This page tracks a search among 11 crystals of space group P-3m1 that contain sulfur. The goal is a transverse speed of sound of 1.63 km/s, give or take 0.03 km/s. Candidates are calculated one by one with PET-OMAD-S in UPET 0.3.1. The volume per atom of every candidate is already known from earlier calculations. Here they are.

| candidate | volume per atom (Å³) |
|---|---|
| Pb3Te2S | 30.70 |
| ZnSn2S3 | 20.71 |
| MgPb2S3 | 22.83 |
| SnPb2Te2S | 29.97 |
| In3Te2S | 26.58 |
| CdPb2S3 | 23.56 |
| ZnPb2Te2S | 26.98 |
| Ca2MgS3 | 20.58 |
| GeSn2S3 | 22.01 |
| GaIn2S3 | 20.86 |
| Cd2SnS3 | 20.95 |

We pick candidates using earlier results for crystals of space group P-3m1 that contain sulfur. In that group, a larger volume per atom mostly means a lower transverse speed of sound.

First up is GeSn2S3, with a transverse speed of sound of 2.38 km/s.

Above target. The next choice is In3Te2S, with a larger volume per atom of 26.58 Å³. Its result is 1.61 km/s.

The result is close enough to the target. So this crystal is the one we wanted.